Adjusting pressure to reach a target volume per atom in GaB5As2N4 (P3m1)

Target for this search: a volume per atom of 10.894 Å³ for GaB5As2N4 (P3m1), within 0.100 Å³, set by choosing the pressure. The runs are done with LDA in CP2K. At present, the calculations can be carried out at 0, 2, 4 and 8 GPa only.

The first run, at 2 GPa, gives 10.628 Å³.

The value so far is too low. Because pressure lowers the volume per atom, the next run uses 0 GPa, which gives 11.121 Å³.

No available setting gives a result within the tolerance. The target 10.894 Å³ falls between the results for 0 GPa and 2 GPa, two neighbours, and 0 GPa comes closest at 11.121 Å³. Interpolating in a straight line gives about 0.9 GPa.